Using PW91 in SIESTA 5.4.2, candidates from 12 crystals of space group P4/mmm are calculated one after another until one has a net spin moment per atom of 0.54 μB, within 0.08 μB. Structural relaxation used a different method, PBEsol. The table lists the density of states near the Fermi level of every candidate, taken from earlier calculations.

| candidate | DOS within 0.2 eV of the Fermi level (states/eV per atom) |
|---|---|
| CoNi6Pd | 1.31 |
| MnFe3N | 0.93 |
| FeCoNi6 | 1.24 |
| BaZrFe2O6 | 0.51 |
| BaTiFe2O6 | 0.69 |
| Mn2CoNi | 0.74 |
| Mn6ZnGeC2 | 0.76 |
| Fe2CoRh | 0.76 |
| Ba2FeMoO6 | 0.26 |
| Fe5Co3Pt2 | 0.69 |
| Ba2TaRuO6 | 0.28 |
| BaTi3O6 | 0.34 |

Among crystals of space group P4/mmm, a higher density of states near the Fermi level has mostly gone with a larger net spin moment per atom in earlier results, and the choice follows this.

1. The first candidate is BaTi3O6. Its net spin moment per atom comes out at 0.17 μB.
2. Too low, so next is BaZrFe2O6, with its higher density of states near the Fermi level (0.51 states/eV per atom). It comes out at 0.52 μB.

This is the crystal the search was for, and no further candidate is checked.